**Finding the pressure that gives Al4C3 (R-3m) the wanted elastic constant C11**

Task: find the pressure at which the elastic constant C11 of Al4C3 (R-3m) reaches 359.18 GPa, within 5.00 GPa. We answer this with PET-OMAD-S calculations in UPET. Pick the setting from this list: 0, 5, 10, 15 and 20 GPa. Other values cannot be run.

We start at 15 GPa. The result is 383.99 GPa. Too high. With only one run, the direction is unknown. So we try 5 GPa next and get 333.46 GPa. We draw a straight line through the last two results. It meets the target at about 10.1 GPa. We run at 10 GPa, the closest setting we have, and get 358.13 GPa. This lies within the tolerance. The search took three runs.